## Finding the biaxial strain in the (0001) plane that gives NaTi2BiO6 (R3) a wanted density

Question: at what biaxial strain in the (0001) plane is the density of NaTi2BiO6 (R3) equal to 6.135 g/cm³, within 0.020 g/cm³? Method: PET-OMAD-S calculations with UPET. Only the settings -2.4, -1.2, 0, +1.2 and +2.4 % are available for runs.

We start at 0 % and get 6.047 g/cm³.

The current value is too low. Since stretching a crystal usually lowers its density, we choose −2.4 %, and the result is 6.244 g/cm³.

A straight line through the last two runs reaches the target at about −1.1 %. The nearest available setting is −1.2 %, which gives 6.145 g/cm³.

This meets the target within the tolerance, and the search ends.